Which of 12 crystals of space group Pm has a shear modulus of 49.78 GPa, within 3.00 GPa? We calculate the shear modulus with PET-OMAD-S in UPET, one candidate at a time. Earlier calculations give the mean nearest-neighbour distance of each candidate, listed in the table below.

| candidate | mean nearest-neighbour distance (Å) |
|---|---|
| Al5GaAs5P | 2.428 |
| Ga2In4AsP5 | 2.450 |
| HfSiGeN4 | 1.819 |
| TaW3Mo2B2P2 | 2.317 |
| Pt2Ir2Si3Ge | 2.414 |
| Al6Sb5As | 2.597 |
| PtIrSiGe | 2.427 |
| ScAlGa2N4 | 1.929 |
| KLaAl2As2 | 2.742 |
| Hf3NbAlSi3 | 2.560 |
| TiPd3Si3Ge | 2.482 |
| Hf6CN3 | 2.245 |

We pick candidates with one trend in mind. In earlier results for crystals of space group Pm, a larger mean nearest-neighbour distance mostly came with a lower shear modulus.

Starting with Al6Sb5As, we get a shear modulus of 29.42 GPa. The value is too low, so we choose PtIrSiGe, which has a smaller mean nearest-neighbour distance of 2.427 Å. The calculation gives 74.52 GPa. Drawing a straight line through the last two points, we expect the target at a mean nearest-neighbour distance of about 2.520 Å. We pick TiPd3Si3Ge, whose mean nearest-neighbour distance of 2.482 Å is nearest, and get 47.85 GPa. That meets the target of 49.78 GPa within the tolerance, so this is the crystal we wanted.